The pressure that brings B2SbP (P-4m2) to a chosen density

Which pressure puts the density of B2SbP (P-4m2) at 5.28 g/cm³, allowing 0.01 g/cm³ either way? Runs with LDA in GPAW 26.7.0 provide the answer. The calculations could be run only at 0, 2, 4, 6 and 8 GPa.

The search begins at 0 GPa, which gives 5.14 g/cm³. The result is too low. Basic physics says that pressure raises the density. This makes 2 GPa the sensible next setting. It returns 5.21 g/cm³. By a linear estimate, the target lies near 4.0 GPa. The next run uses the closest setting, 4 GPa. It returns 5.28 g/cm³. This result is close enough to the target of 5.28 g/cm³. The search is over after three runs.

Here are all the runs, in the order they were carried out.

| pressure (GPa) | density (g/cm³) |
|---|---|
| 0 | 5.14 |
| 2 | 5.21 |
| 4 | 5.28 |